Search over biaxial strain in the (111) plane for a chosen in-plane stress of ZnO (zinc blende)

Using PBEsol+D3(BJ) in SIESTA 5.4.2, I searched for the biaxial strain in the (111) plane at which ZnO (zinc blende) has an in-plane stress of 4.9 GPa, to within 0.5 GPa. The available runs cover -2, -1, +1 and +2 % and nothing in between.

At −1 % the result is −2.0 GPa. With the value too low, I used what is known from physics: more stretching needs more tensile stress. That pointed me to +1 %, and the run gave 2.5 GPa. By a linear estimate from the last two runs, the target lies near +2.1 %. I run the closest available setting, +2 %, and get 4.7 GPa. So the answer is +2 %, where the value is 4.7 GPa, close enough to 4.9 GPa. I needed three runs.

For reference, here are all the runs from this entry, in the order they were made.

| strain (%) | in-plane stress (GPa) |
|---|---|
| −1 | −2.0 |
| 1 | 2.5 |
| 2 | 4.7 |